The aim is to find, among 10 films with (11-20) faces that contain sulfur, a crystal with an ionisation energy of 5.8 eV, accepted within 0.1 eV. Each candidate is calculated separately with PBEsol, using VASP 6.6.1.

Before the search begins, the band gap of each candidate is taken from earlier calculations and listed in the table that follows.

```json
[
  {"candidate": "Cd4Te2SeS(11-20)", "crystal structure": "R3m", "film": "11.0 Å", "band gap (eV)": 1.182},
  {"candidate": "Mg5TeS4(11-20)", "crystal structure": "R-3m", "film": "7.5 Å", "band gap (eV)": 1.084},
  {"candidate": "MgZn3CdS5(11-20)", "crystal structure": "R3m", "film": "5.8 Å", "band gap (eV)": 2.476},
  {"candidate": "Ge5Te2Se2S(11-20)", "crystal structure": "R3m", "film": "4.0 Å", "band gap (eV)": 0.765},
  {"candidate": "MgZnSeS(11-20)", "crystal structure": "P3m1", "film": "7.9 Å", "band gap (eV)": 2.621},
  {"candidate": "CdHgTeS(11-20)", "crystal structure": "P3m1", "film": "6.5 Å", "band gap (eV)": 1.479},
  {"candidate": "MgZn3S4(11-20)", "crystal structure": "P3m1", "film": "3.8 Å", "band gap (eV)": 3.217},
  {"candidate": "MgZn3HgS5(11-20)", "crystal structure": "R3m", "film": "5.8 Å", "band gap (eV)": 2.050},
  {"candidate": "SrCa4S5(11-20)", "crystal structure": "R-3m", "film": "4.0 Å", "band gap (eV)": 2.877},
  {"candidate": "Zn3Hg2SeS4(11-20)", "crystal structure": "R3m", "film": "4.0 Å", "band gap (eV)": 2.060}
]
```

Among films with (11-20) faces that contain sulfur, a larger band gap has mostly gone with a higher ionisation energy in earlier results. This trend guides the choice of candidates. The first candidate is MgZnSeS(11-20), with a calculated ionisation energy of 6.2 eV. The last result exceeds the target, so Zn3Hg2SeS4(11-20) is calculated next, with a smaller band gap of 2.060 eV. It gives 5.8 eV. That meets the target of 5.8 eV within the tolerance, and the search stops after two runs.